The task is to find the pressure for which the lattice parameter c of Hf3Ti4N7 (R-3m) equals 52.4753 Å, allowing 0.0500 Å. Runs are done with PBE in VASP. Calculations are limited to the settings 0, 4, 8 and 16 GPa.

Began at 0 GPa and got 52.9979 Å. The result is too high, and pressure usually shortens the lattice parameters. Moved to 4 GPa accordingly, which gives 52.7444 Å. From a linear estimate the target lies at about 8.2 GPa. The run at 8 GPa, as near as is available, gives 52.5067 Å. Inside the tolerance, so search finished. Total: three runs.